## Searching among crystals with the spinel structure that contain oxygen for a target density

I searched 11 crystals with the spinel structure that contain oxygen for one with a density of 5.462 g/cm³, allowing 0.080 g/cm³ either way. The density of each candidate came from a separate PET-OMat-S calculation in UPET. The table below gives the mean atomic mass of each candidate, which was known in advance.

<table>
<tr><th>candidate</th><th>mean atomic mass (u)</th></tr>
<tr><td>GaFe2O4</td><td>35.06</td></tr>
<tr><td>CdCo2O4</td><td>42.04</td></tr>
<tr><td>GeFe2O4</td><td>35.47</td></tr>
<tr><td>MnGa2O4</td><td>36.91</td></tr>
<tr><td>AlCd2O4</td><td>45.11</td></tr>
<tr><td>Rb2WO4</td><td>59.82</td></tr>
<tr><td>MnIn2O4</td><td>49.80</td></tr>
<tr><td>Mg2SiO4</td><td>20.10</td></tr>
<tr><td>Al2CuO4</td><td>25.93</td></tr>
<tr><td>MgIn2O4</td><td>45.42</td></tr>
<tr><td>MnAl2O4</td><td>24.70</td></tr>
</table>

For crystals with the spinel structure that contain oxygen, earlier results suggest a trend: the mean atomic mass and the density tend to rise together, so those with a higher mean atomic mass mostly have a higher density. This guides which one to pick.

For the first run I took AlCd2O4, and the result is 5.822 g/cm³. This is more than the target, which points toward a lower mean atomic mass. CdCo2O4, with 42.04 u, gives 6.502 g/cm³. Against expectation, the result for CdCo2O4 is further from the target. The mean atomic mass is evidently not the whole story, so the search continues. To bring the value down, we move to a lower mean atomic mass and take Al2CuO4, at 25.93 u. The calculation gives 4.441 g/cm³. A linear estimate from the last two runs gives a mean atomic mass of roughly 33.91 u. The nearest crystal still available is GaFe2O4 (35.06 u), with a result of 5.425 g/cm³. That is close enough to 5.462 g/cm³, so the search stops with this crystal.